### Finding the strain along [001] under uniaxial stress that gives KMgScN2 (P-4m2) the wanted mean nearest-neighbour distance

We're searching for the strain along [001] under uniaxial stress that gives KMgScN2 (P-4m2) a mean nearest-neighbour distance of 2.3006 Å, plus or minus 0.0006 Å, by running PBEsol in the unnamed plane-wave code at several settings. Runs exist for 0, +0.8, +1.6 and +2.4 %. Those are the only settings we can pick from.

So first we try 0 %. That gives 2.2933 Å.

The current value is too low. It is known that stretching a crystal usually moves its atoms apart. Following that, the next setting is +1.6 %, with a result of 2.3006 Å.

This is close enough to the target of 2.3006 Å, and we can stop.